Here the goal is a density of states near the Fermi level of 1.07 states/eV per atom, to within 0.03 states/eV per atom, and the candidates are 9 crystals that contain niobium. Using r2SCAN in VASP, we calculate them one at a time. From previous calculations, the candidates have these values of mean nearest-neighbour distance:

```
candidate   structure  mean nearest-neighbour distance (Å)
Sc2TaNbAg4       Pmm2                               2.9040
NbC         rock salt                               2.2538
HfNb3N4          C2/m                               2.2083
TiNbSi2        P4/mmm                               2.5582
NbIr2Mo5        P-4m2                               2.5692
TiTa2NbC4       I-4m2                               2.2068
NbPdW2Si5          Cm                               2.5798
NbPt        CsCl type                               2.8001
ZrHf2NbSi4       Pmm2                               2.6596
```

Previous results give us a rule of thumb for crystals that contain niobium. When their mean nearest-neighbour distance is larger, their density of states near the Fermi level is mostly higher too, and this guides the choice.

We start with ZrHf2NbSi4, which comes out at 0.41 states/eV per atom. That falls short of the target, which points to a larger mean nearest-neighbour distance. The choice is Sc2TaNbAg4, with a mean nearest-neighbour distance of 2.9040 Å, and it comes out at 1.09 states/eV per atom. That settles it: this crystal is the one we were after.